## Screening of point defects in crystals that contain sulfur with respect to change in volume per atom

Among 11 point defects in crystals that contain sulfur, the one with a change in volume per atom of 2.4 %, within 0.1 %, was sought. The change in volume per atom was calculated for one candidate at a time at the r2SCAN+D3(BJ)-ATM level with the unnamed code.

Values of the distance to the site's neighbours are available from earlier calculations for all candidates and are collected in the following table.

<table>
<tr><th>candidate</th><th>crystal structure</th><th>defect</th><th>mean distance to neighbours (Å)</th></tr>
<tr><td>CuSbS2</td><td>Pnma</td><td>12.5% Ti</td><td>2.4154</td></tr>
<tr><td>PdSeS</td><td>Pca2_1</td><td>As-doped, cell of 24 atoms</td><td>2.4212</td></tr>
<tr><td>CuInS2</td><td>I-42d</td><td>Ta-doped, cell of 32 atoms</td><td>2.3883</td></tr>
<tr><td>Ta3S5</td><td>P1</td><td>10% Cl</td><td>2.5378</td></tr>
<tr><td>NbPS4</td><td>I-4</td><td>W-doped, cell of 48 atoms</td><td>2.2496</td></tr>
<tr><td>W2SeS3</td><td>P3m1</td><td>N-doped, cell of 24 atoms</td><td>2.0088</td></tr>
<tr><td>ScS</td><td>rock salt</td><td>In-doped, cell of 54 atoms</td><td>2.7294</td></tr>
<tr><td>HfS3</td><td>P2_1/m</td><td>Zr-doped, cell of 48 atoms</td><td>2.6376</td></tr>
<tr><td>In5AgSe4S4</td><td>P-42m</td><td>Zr-doped, cell of 28 atoms</td><td>2.4973</td></tr>
<tr><td>Cd3SeS2</td><td>P3m1</td><td>Cl-doped, cell of 24 atoms</td><td>2.7658</td></tr>
<tr><td>Hf2TeSe2S</td><td>P3m1</td><td>P-doped, cell of 24 atoms</td><td>2.5301</td></tr>
</table>

Among point defects in crystals that contain sulfur, a larger distance to the site's neighbours has been found in earlier results to go mostly with a larger change in volume per atom, and the selection was guided accordingly.

For N-doped W2SeS3, the first candidate, the change in volume per atom was calculated as -1.5 %.

The value being below the target, the next candidate was P-doped Hf2TeSe2S, which has a larger distance to the site's neighbours (2.5301 Å). It gave -1.7 %.

The value for P-doped Hf2TeSe2S runs against the assumed trend and lies further from the target, which shows that more than the distance to the site's neighbours is involved. Further candidates were considered. Since the value fell short of the target, Cl-doped Cd3SeS2, with a larger distance to the site's neighbours of 2.7658 Å, was calculated next, yielding 2.4 %.

This crystal is therefore the one that was sought, and the search was ended.